For Rb2GeSe3 (C2/m), we search for the biaxial strain in the (001) plane that gives a band gap of 1.480 eV, with a tolerance of 0.008 eV. The calculations use PBEsol in VASP. You can pick from -1.5, 0, +1.5 and +3 %, and no other settings are possible for the runs.

The first run, at 0 %, gives 1.419 eV. Too low so far. To see which way the value moves, we try -1.5 % and get 1.381 eV.

Fitting a straight line to the last two points gives about +2.4 %. The closest setting we can use is +3 %, with a result of 1.499 eV. The runs at 0 % and +3 % bracket the target. We go to +1.5 %, between them, and get 1.458 eV. No available setting hits the target. The settings +1.5 % and +3 % are neighbours, and 1.480 eV falls between their results without either coming close enough. The best we have is +3 %, which gives 1.499 eV. Interpolating linearly between them, the target would be reached at about +2.3 %.